Screening crystals that contain indium for a target bulk modulus

Using MACE and MACE-MPA-0, the bulk modulus of 12 crystals that contain indium is calculated candidate by candidate until one reaches 138.8 GPa within 3.0 GPa.

Here are the candidates together with their formation energy, taken from earlier calculations.

| candidate | structure | formation energy (eV/atom) |
|---|---|---|
| MgAl10In | C2/m | 0.0499 |
| GaInBi2S6 | P-6m2 | -0.3857 |
| In3As2P | Imm2 | -0.2464 |
| AlIn5As6 | Cm | -0.2736 |
| Y2GaInN4 | P2/m | -0.7426 |
| Al3In3AsP5 | P3m1 | -0.3774 |
| InCuAg | I4mm | 0.0445 |
| Al3InO6 | R-3 | -2.7283 |
| AlGa2In3N6 | Cm | -0.3491 |
| AlGaInP3 | Imm2 | -0.4158 |
| Ga3InCd2O8 | R-3m | -1.7351 |
| In6AsP2N3 | P3m1 | 0.0533 |

Earlier results for crystals that contain indium show that those with a higher formation energy mostly have a lower bulk modulus. This guides the choice of the next candidate.

Starting with GaInBi2S6, the calculation gives a bulk modulus of 58.8 GPa. As the value falls short of the target, the next candidate should have a lower formation energy. This is Ga3InCd2O8, at -1.7351 eV/atom, which gives 138.6 GPa. Since this crystal meets the target, the search is complete after two runs.